For Pt (fcc), the aim is to find the strain along [110] under uniaxial stress at which the volume per atom comes to 15.042 Å³, within 0.005 Å³, using PBEsol calculations in GPAW 26.7.0. Only the settings 0, +1.5, +3 and +4.5 % were available for the runs.

First, +1.5 % is tried, giving 15.085 Å³. It is known that stretching a crystal usually gives it more volume. With the present value too high, the next run therefore uses 0 %, which yields 15.041 Å³. With this value inside the tolerance, the search is complete after two runs.